Using MACE with MACE-MPA-0, we screen 12 crystals that contain boron one by one for a volume per atom of 13.993 Å³ within 0.500 Å³.

The table gives the known mean atomic mass of every candidate.

```json
[
  {"candidate": "B3BiO6 (C2)", "mean atomic mass (u)": 33.7},
  {"candidate": "Hf3TiB4 (Cmmm)", "mean atomic mass (u)": 78.3},
  {"candidate": "InB5Sb4P2 (P3m1)", "mean atomic mass (u)": 59.8},
  {"candidate": "Sc2AlBN4 (Pm)", "mean atomic mass (u)": 23.0},
  {"candidate": "LaB2ClO4 (P-1)", "mean atomic mass (u)": 32.5},
  {"candidate": "Al3B2Sb2As3 (R3m)", "mean atomic mass (u)": 57.1},
  {"candidate": "TaW2B6 (P6/mmm)", "mean atomic mass (u)": 68.2},
  {"candidate": "LaSc3B (Pm-3m)", "mean atomic mass (u)": 56.9},
  {"candidate": "Ag4BN2Cl (P4/mmm)", "mean atomic mass (u)": 63.2},
  {"candidate": "GaB12C2 (R-3m)", "mean atomic mass (u)": 14.9},
  {"candidate": "BPC2 (P222_1)", "mean atomic mass (u)": 16.5},
  {"candidate": "VWB4 (Pmma)", "mean atomic mass (u)": 46.3}
]
```

Earlier results for crystals that contain boron show that a higher mean atomic mass mostly goes with a larger volume per atom, which guides the choice. For Ag4BN2Cl, the first candidate, the volume per atom is 16.442 Å³. This is too high, so a crystal with a lower mean atomic mass follows: LaSc3B (56.9 u), giving 22.619 Å³. Contrary to the rule of thumb, LaSc3B moved the result away from the target. The mean atomic mass alone does not decide, and the search goes on. Since the value lies above the target, we turn to Sc2AlBN4, whose mean atomic mass is lower at 23.0 u. It gives 10.553 Å³. Joining the last two results by a straight line gives a mean atomic mass of about 32.7 u for the target. LaB2ClO4, with 32.5 u, is nearest and gives 14.045 Å³. This crystal is the one sought, and the search ends.